## Searching crystals of space group Cm that contain tellurium for a given mean nearest-neighbour distance

In this exercise I search 9 crystals of space group Cm that contain tellurium for a mean nearest-neighbour distance of 2.522 Å, within 0.030 Å, calculating one candidate at a time with PBEsol in VASP.

The mean atomic mass of each candidate is already known and listed below.

```
candidate	mean atomic mass (u)
Ni2TeS	69
Ge2Sb2Te5	114
AlGa3GeSb2Te	85
Cd3TeSeS	96
Hg4TeSe2S	140
Sn2TeSe	111
WMo2TeO12	43
Cd4TeSeS2	90
Zn4Be2Te3Se3	75
```

Earlier results for crystals of space group Cm that contain tellurium show that those with a higher mean atomic mass mostly have a larger mean nearest-neighbour distance. I use this to choose the next candidate.

Starting with Zn4Be2Te3Se3, I find 2.394 Å. This is too low, so I take a crystal with a higher mean atomic mass next: Cd4TeSeS2, whose mean atomic mass is 90 u. It gives 2.584 Å. From a linear estimate through the last two results, I expect the target near a mean atomic mass of 85 u. The closest remaining candidate is AlGa3GeSb2Te, at 85 u. It yields 2.528 Å. It matches the target of 2.522 Å within the tolerance, so this is the crystal I was looking for.